Which of 11 crystals that contain sulfur has a minimum direct gap of 2.518 eV, within 0.070 eV? The minimum direct gap is calculated with HSE06 in PySCF 2.15.1, one candidate at a time. Before these calculations, the structures had been relaxed with a different method, PBEsol.

Known mean atomic masses of the candidates:

\begin{tabular}{lrr}
\hline
candidate & structure & mean atomic mass (u) \\
\hline
Tl2BiSbS4 & C2/m & 108.5 \\
Cd4Te2SeS & Pm & 102.0 \\
TiPbSO2 & P4mm & 63.8 \\
TlBiS2 & R-3m & 119.4 \\
Cd2HgS3 & I-4m2 & 86.9 \\
LaSF & P4/nmm & 63.3 \\
ZnS & P6\_3mc & 48.7 \\
CdHgS2 & P-4m2 & 94.3 \\
ZnCdHgS3 & P3m1 & 79.1 \\
Zn2SeS & P-4m2 & 60.4 \\
Mg4TeS3 & P3m1 & 40.1 \\
\hline
\end{tabular}

For crystals that contain sulfur, earlier results suggest that a higher mean atomic mass usually comes with a smaller minimum direct gap, so the choice follows that trend.

We start with Cd4Te2SeS, which gives 0.751 eV. This is too low, so a crystal with a lower mean atomic mass is taken next: ZnS, with 48.7 u. It gives 3.194 eV. The last two points, taken on a straight line, give about 63.4 u as the mean atomic mass for the target. The nearest remaining crystal is LaSF, at 63.3 u, and it yields 2.195 eV. A linear estimate places the target near a mean atomic mass of 58.6 u. The next candidate is Zn2SeS (60.4 u), the closest of those remaining, with a result of 2.491 eV. This matches the target of 2.518 eV within the tolerance. The crystal sought has been found.